The aim is to find, among 9 crystals that contain zinc, one with a longitudinal speed of sound of 5.726 km/s, to within 0.080 km/s. The longitudinal speed of sound is calculated with PET-OMAD-S in UPET 0.3.1, one candidate at a time.

The mean atomic mass of each candidate is already known and is listed below.

| candidate | mean atomic mass (u) |
|---|---|
| NaZnF3 (cubic perovskite) | 29.1 |
| ZnCd4Se5 (Cm) | 91.0 |
| Zn4Te3S (Cc) | 84.5 |
| MgZnS2 (P-4m2) | 38.5 |
| ZnCd3Se4 (Pm) | 89.8 |
| ZnBeSe2 (P-4m2) | 58.1 |
| LiZn (Fd-3m) | 36.2 |
| Zn3Hg3Se5S (P3m1) | 102.1 |
| ZnAl2Se4 (spinel) | 62.2 |

Earlier results for crystals that contain zinc show that those with a higher mean atomic mass mostly have a lower longitudinal speed of sound, which guides the choice.

Starting with ZnCd4Se5, the calculated longitudinal speed of sound is 3.673 km/s.

Too low, so the search moves to a lower mean atomic mass and takes NaZnF3, with 29.1 u. The result is 5.702 km/s.

This crystal is the one sought, and the search ends.